Calculations with PET-MAD-S 1.6 in UPET were used to determine the pressure at which AlInSbP (Pmm2) attains a mean nearest-neighbour distance of 2.5181 Å, within 0.0010 Å. Only the settings 0, 0.5, 1 and 2 GPa are accessible in the present set of runs.

Our initial setting of 0 GPa gives 2.5260 Å. At this stage the result was too high. It is known that pressure usually brings the atoms closer together, so 0.5 GPa was chosen next, giving 2.5186 Å. The result agrees with the target of 2.5181 Å within the tolerance, so the search stopped here.